## Search for a given maximum zone-centre phonon frequency without LO shift among crystals of space group Pm-3m

The search looked for a maximum zone-centre phonon frequency without LO shift of 166 cm⁻¹, within 10 cm⁻¹, among 9 crystals of space group Pm-3m. Each candidate was calculated in turn in MACE at the MACE-MPA-0 level. Earlier calculations had given the bulk modulus for each candidate, listed in the table below.

| candidate | bulk modulus (GPa) |
|---|---|
| SrEu3O4 | 88.00 |
| Nb15Al | 163.78 |
| Y3MgO | 72.76 |
| Ti3AlC | 157.51 |
| Cr3InN | 121.78 |
| Hf3TiC4 | 267.72 |
| Y3AlO | 73.68 |
| Ca4Te3Se | 38.23 |
| Ba3GeS4 | 46.33 |

The choice of candidates followed earlier results for crystals of space group Pm-3m, in which a higher bulk modulus mostly came with a higher maximum zone-centre phonon frequency without LO shift. For the first candidate, Y3AlO, the result was 358 cm⁻¹. Since the value exceeded the target, the next candidate was Ca4Te3Se, with a lower bulk modulus of 38.23 GPa. Its result was 166 cm⁻¹. As this crystal met the target of 166 cm⁻¹, it was taken as the result of the search.